### Share of Mg replaced by Cd as a handle on the band gap of MgZnO2 (P3m1)

Here's a search for the share of Mg replaced by Cd at which MgZnO2 (P3m1) has a band gap of 3.53 eV (tolerance 0.10 eV). All runs are HSE06+D3(BJ), done in the unnamed code. The crystal structures were relaxed beforehand with a different method, PBEsol. We can only run at 0, 33.3, 66.7 and 100 %, which means the closest match among those is the best we can report.

At 100 %, the first calculation comes out at 1.49 eV. Since the first run used an extreme setting and its value was too low, the search can only move one way from there. The next run, with 66.7 %, gave 2.25 eV. A straight-line fit to the last two runs points to about 11 %. The nearest setting is 0 %, with a result of 3.53 eV. That sits within the tolerance of the target, so no further runs are needed. Total: three runs.